## Determination of the strain along [001] under uniaxial stress that sets the uniaxial stress of FeCo (Cmmm)

Calculations with MEAM in LAMMPS 22 Jul 2025 determine which strain along [001] under uniaxial stress brings the uniaxial stress of FeCo (Cmmm) to -2.32 GPa, within 0.20 GPa. Runs are possible only at the following settings: -1, -0.5, +0.5 and +1 %.

Starting point: +0.5 %, with a result of 1.12 GPa. The current value is too high. Since more stretching needs more tensile stress, the next run moves to -0.5 %, which gives -1.12 GPa. Fitting a straight line to the last two results puts the target near -1.04 %. The run is made at -1 %, the nearest available setting, and gives -2.21 GPa. This meets the target of -2.32 GPa within the tolerance, and the search is complete after three runs.

The table that follows summarizes every run, in the order in which it was made.

```
strain (%)  uniaxial stress (GPa)
0.5                          1.12
-0.5                        -1.12
-1                          -2.21
```